## Finding the biaxial strain in the (0001) plane that gives Lu (hcp) a target basal-plane product of resistivity and mean free path

The target is a basal-plane product of resistivity and mean free path of 13.76 ×10⁻¹⁶ Ω m² for Lu (hcp), within 0.05 ×10⁻¹⁶ Ω m². We calculate with PBEsol in the unnamed plane-wave code to locate the biaxial strain in the (0001) plane that gives it. Runs are available at 0, +1, +2 and +3 % and at no other setting.

A first calculation at 0 % gives 13.52 ×10⁻¹⁶ Ω m². The opening run at the edge of the range returns a value below the target. That leaves settings on one side only, and +2 % comes next, with a result of 14.03 ×10⁻¹⁶ Ω m². The linear estimate from the last two runs points to about +0.9 %, so we run at +1 %, the closest available setting. It yields 13.78 ×10⁻¹⁶ Ω m². The result lies within the tolerance, which ends the search after three runs.